To identify which of 9 crystals that contain barium reaches an elastic constant C33 of 282.7 GPa, within 7.0 GPa, the candidates are calculated in turn with MACE-MPA-0 in MACE.

Earlier calculations give the following values of the formation energy for the candidates.

```
candidate              formation energy (eV/atom)
BaGe2PbO6 (P4/mmm)                         -1.825
BaPdSiGe2 (I4mm)                           -0.526
Ba3ZnP2Te (P4/mmm)                         -1.092
Ba2TiPbO6 (P4/mmm)                         -2.490
BaSrNbO4 (I4mm)                            -2.850
Ba3Zn3As2TeO14 (P321)                      -2.022
BaSrHfSnO6 (P4/mmm)                        -2.932
BaSnSeO2 (P4/mmm)                          -1.547
BaSrTiNbO6 (P4/nmm)                        -3.091
```

Earlier results for crystals that contain barium indicate that a higher formation energy mostly comes with a lower elastic constant C33, and the candidates are chosen with this in mind.

The first candidate is BaPdSiGe2, for which an elastic constant C33 of 110.8 GPa is obtained.

Too low a value is obtained, so the search moves to a lower formation energy. For Ba2TiPbO6, with -2.490 eV/atom, the result is 225.0 GPa.

This is too low, so a crystal with a lower formation energy is taken next: BaSrTiNbO6, with -3.091 eV/atom. It gives 290.0 GPa.

A straight line through the last two results places the target at a formation energy of about -3.024 eV/atom. Of the remaining candidates, BaSrHfSnO6 comes nearest (-2.932 eV/atom) and gives 282.0 GPa.

The target is met by this crystal, so no further candidates are examined.